### Biaxial strain in the (0001) plane required for a given volume per atom of BaAlBO3F2 (P-62c)

Target: a volume per atom of 11.976 Å³ for BaAlBO3F2 (P-62c), within 0.010 Å³. Variable: biaxial strain in the (0001) plane. Method: PET-OMAD-S in UPET. For this search, runs are limited to -1.5, -1, -0.5 and 0 %.

The first run, at −0.5 %, gives 11.909 Å³. With the result too low, the search turns to the side indicated by physics: stretching a crystal usually gives it more volume. Accordingly, 0 % is run next and returns 11.976 Å³. This is within the tolerance of the target, and the search stops after two runs.